**Search among crystals of space group Pmm2 for a given density**

Task: find, among 12 crystals of space group Pmm2, a crystal whose density is 3.83 g/cm³ (tolerance 0.20 g/cm³). Method: SevenNet-l3i5+D3(BJ), program: SevenNet, one candidate per run.

For each candidate, the mean atomic mass is already available:

```
candidate  mean atomic mass (u)
BaSrTi2O6                  41.7
LiZr2AlO6                  31.2
AlGaAsP                    50.7
Mg2HfTiO6                  37.1
GaInSbAs                   95.3
CdSnO2                     65.8
Sr2HfTiO6                  49.8
TaNbO5                     50.6
BaSrHf2O6                  67.8
BaSrZr2O6                  50.3
ZrSnPb2O6                  72.0
ZrHf3S8                    73.6
```

Among crystals of space group Pmm2, a higher mean atomic mass has mostly gone with a higher density in earlier results. The search uses this as a guide.

We start with Mg2HfTiO6. The result is 4.69 g/cm³.

To lower the result, LiZr2AlO6 is taken next, with a lower mean atomic mass of 31.2 u. It gives 4.01 g/cm³.

The tolerance is met, and the search ends with this crystal.